Here we search for a band gap of 2.543 eV, within 0.100 eV, among 12 crystals of space group Cmmm. Candidates are calculated one at a time with HSE06@PBE in GPAW. The structures used here come from an earlier relaxation with PBEsol. The table below lists the mean atomic mass of each candidate, which is already known.

| candidate | mean atomic mass (u) |
|---|---|
| Y3AlN4 | 44 |
| Ge3CO8 | 30 |
| Rb2YTe2F | 89 |
| InTl2Cl3 | 105 |
| Mg3ZnS4 | 33 |
| HfSiSn2O8 | 48 |
| CaZnF4 | 30 |
| SiCO4 | 17 |
| MgCd3S4 | 61 |
| Mg3CdH8 | 16 |
| K3TaSb2O9 | 46 |
| Na3BiO4 | 43 |

For crystals of space group Cmmm, a higher mean atomic mass mostly goes with a smaller band gap, according to earlier results. This helps us decide which candidate to try. We start with Mg3CdH8. Its band gap is 3.366 eV. The value is too high, so we choose Ge3CO8, which has a higher mean atomic mass of 30 u. The calculation gives 2.591 eV. That is close enough to the target of 2.543 eV, so the search ends with this crystal after two runs.